## Tuning the uniaxial stress of TiGa5Co (P4/mmm) through the strain along [001] under uniaxial stress

For TiGa5Co (P4/mmm), the uniaxial stress is to be brought to -2.9 GPa, within 0.3 GPa, by varying the strain along [001] under uniaxial stress. Calculations with PBE in VASP supply the values. Calculations are available only at -2, -1, +1 and +2 %.

Starting at +2 %, the calculation returns 2.7 GPa. It is established that more stretching needs more tensile stress. With the value so far too high, the search continues at +1 %. The result is 1.4 GPa.

A straight line through the last two runs reaches the target at about -2.3 %. The nearest available setting is -2 %, which gives -2.8 GPa. This is within the tolerance, and the search ends.